### Candidates for a target mean nearest-neighbour distance among crystals of space group F-43m

The search covers 15 crystals of space group F-43m. Target: a mean nearest-neighbour distance of 2.775 Å, tolerance 0.020 Å. Each candidate is calculated separately with PET-OMAD-S in UPET 0.3.1.

The mean atomic mass of each candidate is already known and is listed below.

| candidate | mean atomic mass (u) |
|---|---|
| RbSrLaTeO6 | 54 |
| TaNbW2 | 160 |
| LiCuRhBi | 96 |
| HfTeS | 113 |
| ZrAl2Ru | 62 |
| Li2PtSb | 83 |
| TiAl2Ru | 51 |
| HfAl2Ru | 83 |
| RbKTiCl6 | 43 |
| GaIn4CuS8 | 61 |
| KLaTiSnO6 | 44 |
| Au8S | 179 |
| GaAgTe2 | 108 |
| Li2AlAg | 37 |
| Si5PbN8 | 33 |

For crystals of space group F-43m, earlier results show that those with a higher mean atomic mass mostly have a larger mean nearest-neighbour distance. The next candidate is chosen on this basis.

First run: TiAl2Ru, giving 2.646 Å.

The last value is too low. Moving to a higher mean atomic mass, the next candidate is Li2PtSb, with 83 u. It gives 2.719 Å.

By a linear estimate from the last two results, the target lies at a mean atomic mass near 108 u. GaAgTe2, at 108 u, is the closest remaining candidate and gives 2.663 Å.

Contrary to expectation, the result for GaAgTe2 moved away from the target. This shows that the mean atomic mass does not account for everything. The search continues from here. Since the value falls short of the target, HfTeS is chosen next for its higher mean atomic mass of 113 u. Result: 2.644 Å.

The result for HfTeS moved away from the target, contrary to the rule of thumb. The mean atomic mass is therefore not the only factor. The search continues. Since the value falls short of the target, TaNbW2 is chosen next for its higher mean atomic mass of 160 u. Result: 2.778 Å.

TaNbW2 meets the target with 2.778 Å, after five runs.